Using VASP 6.6.1 and PBE+D3(BJ), we sought the biaxial strain in the (010) plane at which the volume per atom of Ta2PdSe4S2 (C2/m) comes to 21.318 Å³, with a tolerance of 0.050 Å³. No setting other than -1, 0, +1 and +2 % can be run.

First result: 20.576 Å³, at 0 %.

Because stretching a crystal usually gives it more volume, a result that is too low points to +1 %. That run gives 20.937 Å³.

A straight line through the last two runs reaches the target near +2.1 %. The nearest available setting, +2 %, gives 21.302 Å³.

This lies close enough to the target of 21.318 Å³, and the search is complete after three runs.